To find the biaxial strain in the (0001) plane at which Zn3GeO4 (R3m) has a density of 5.44 g/cm³, within 0.01 g/cm³, a series of rev-vdW-DF2 calculations was run in VASP. Runs can be performed at 0, +0.5, +1 and +1.5 %, and at no settings in between.

At 0 %, the first calculation gives a value of 5.55 g/cm³. At this point the result is too high. It is known that stretching a crystal usually lowers its density. This points the search toward +1 %, where the value is 5.48 g/cm³. From the last two runs, a linear estimate puts the target at about +1.57 %. The closest setting available is +1.5 %, and there the result is 5.44 g/cm³. This meets the target of 5.44 g/cm³ within the tolerance, so the search stops after three runs.

For reference, the runs described so far are listed below in the order of calculation.

| strain (%) | density (g/cm³) |
|---|---|
| 0 | 5.55 |
| 1 | 5.48 |
| 1.5 | 5.44 |